In this part I wanted to find out at which strain along [010] under uniaxial stress the mean nearest-neighbour distance of ZnCdSeS (Pm) reaches 2.3884 Å, within 0.0005 Å. To answer this I ran calculations with PET-OMAD-S+D3(BJ) in UPET 0.3.1. I could only run the calculations at -2, -1, 0, +1 and +2 %.

At +1 %, where I began, the value came out as 2.3912 Å. Because stretching a crystal usually moves its atoms apart, and my value was too high, I tried 0 % next and obtained 2.3887 Å. Because this result is within the tolerance of the target, I did not need any further runs.